Using PBE in GPAW, we calculate the formation energy of 15 crystals that contain iodine one at a time until one comes to -1.08 eV/atom, within 0.07 eV/atom.

The following table collects the volume per atom of the candidates, as found in earlier calculations.

```
candidate,structure,volume per atom (Å³)
KBaI3,P4/mbm,56.152
Na2LiSbI6,P4/m,39.944
Ca2Cd2SbAsI2,Fmm2,42.240
KCaI3,P4/mbm,44.769
Li12I2BrCl9,C2/m,19.090
TiHI,P6_3/mmc,24.874
In4Se2SI,Cm,32.161
PdPtAsI,P3m1,21.779
Cs2CdSnI6,P4/m,46.166
Co2PI,P-6m2,16.143
CrHI,P6_3/mmc,23.474
Cs2LiInI6,P4/mmm,44.737
Cu2HgI4,I-42m,35.300
Cs2RbSn3I9,P-3m1,49.376
Tl2SnPbI6,P4/mmm,49.735
```

The choice is guided by what earlier results show for crystals that contain iodine, namely that a larger volume per atom mostly comes with a lower formation energy.

The first candidate is In4Se2SI, with a formation energy of -0.34 eV/atom. The value exceeds the target, so we turn to a crystal with a larger volume per atom. For Cs2CdSnI6, at 46.166 Å³, the result is -1.09 eV/atom. Since the result lies within the tolerance, this is the crystal sought and no further candidates need checking.